## Search among crystals of the CsCl type that contain silver for a specified maximum zone-centre phonon frequency without LO shift

The question addressed here is which of 11 crystals of the CsCl type that contain silver reaches a maximum zone-centre phonon frequency without LO shift of 144 cm⁻¹, with a tolerance of 4 cm⁻¹. It is answered by calculating the maximum zone-centre phonon frequency without LO shift with MACE-MPA-0 in MACE, candidate by candidate. Each candidate is listed below with its previously known mean atomic mass.

\begin{tabular}{lr}
\hline
candidate & mean atomic mass (u) \\
\hline
LiAg & 57 \\
YAg & 98 \\
CuAg & 86 \\
AgSn & 113 \\
AlAg & 67 \\
InAg & 111 \\
AgMo & 102 \\
ScAg & 76 \\
TiAg & 78 \\
ZnAg & 87 \\
AgW & 146 \\
\hline
\end{tabular}

Earlier results for crystals of the CsCl type that contain silver show that those with a higher mean atomic mass mostly have a lower maximum zone-centre phonon frequency without LO shift. This trend guides the choice of the next candidate.

For the first candidate, AlAg, the calculation yields 155 cm⁻¹. Too high, so ScAg is tried next, with a higher mean atomic mass of 76 u. Its result is 142 cm⁻¹. The deviation from the target is within the tolerance, which identifies this crystal as the one sought.